## Reaching a set band gap in InSb (wurtzite) by changing the biaxial strain in the (0001) plane

Target: a band gap of 0.17 eV for InSb (wurtzite), with a tolerance of 0.01 eV. We vary the biaxial strain in the (0001) plane and calculate each case with HSEsol in VASP. The crystal structures were relaxed beforehand with r2SCAN, a different method from the one used here. Any run has to use one of -2, -1, 0 and +1 %. Settings in between are not available.

At 0 % the result is 0.25 eV.

Too high, and with a single point the direction is unclear. A second run at +1 % gives 0.17 eV.

That is within the tolerance, so the search stops here.